Among 9 crystals that contain phosphorus, one is sought whose longitudinal speed of sound equals 2.9 km/s to within 0.1 km/s. Candidates are calculated in turn with SevenNet-l3i5, using SevenNet.

The candidates, together with their known mean atomic mass, are as follows:

| candidate | mean atomic mass (u) |
|---|---|
| Al2GaIn5As2P6 (Cm) | 64.6 |
| TaNbP2 (Pmma) | 84.0 |
| Ga5AsP4 (Cm) | 54.7 |
| AlGa5P3N3 (Cm) | 42.5 |
| Cs2AgPBr6 (P4/mmm) | 88.4 |
| MgSnP2 (P3m1) | 51.2 |
| Al4GaSb3P2 (R3m) | 60.5 |
| Al6GaBP8 (F-43m) | 30.6 |
| CuSi2P3 (Imm2) | 35.4 |

Among crystals that contain phosphorus, a higher mean atomic mass has generally gone together with a lower longitudinal speed of sound in earlier results, and the search makes use of this.

The first candidate is Al4GaSb3P2, for which the longitudinal speed of sound comes out as 4.8 km/s. Being too high, this result points to a crystal with a higher mean atomic mass. The choice falls on Cs2AgPBr6 (88.4 u), which yields 2.9 km/s. This crystal is the one sought, and the search concludes after two runs.